Finding the strain along [0001] under uniaxial stress that gives Te (P3_121) a chosen volume per atom

The question here is at which strain along [0001] under uniaxial stress the volume per atom of Te (P3_121) reaches 36.63 Å³, within 0.02 Å³. I answered it with r2SCAN-L calculations in VASP. The calculations can only be done at -1.2, 0, +1.2 and +2.4 %.

A first run is made at +2.4 %. It gives 36.40 Å³. The first result, taken at the outermost setting, was under the target. The search can only move one way from there, so +1.2 % followed, giving 36.51 Å³. The last two runs define a straight line. This line reaches the target at roughly −0.1 %. The run at the nearest setting, 0 %, gives 36.64 Å³. The result matches 36.63 Å³ within the tolerance. So the search stops after three runs.